The aim is to find the share of In replaced by Al at which the longitudinal speed of sound of GaInAs2 (P-4m2) reaches 4.2 km/s, within 0.1 km/s. Calculations with MACE-MPA-0+D3(BJ) in MACE answer this. The set of possible settings was limited to 0, 33.3, 66.7 and 100 %.

A first calculation at 66.7 % returns 4.9 km/s. The value exceeds the target. A second run at 0 % is needed to find the direction. It yields 4.2 km/s. The result falls within the tolerance. In total, the search took two runs.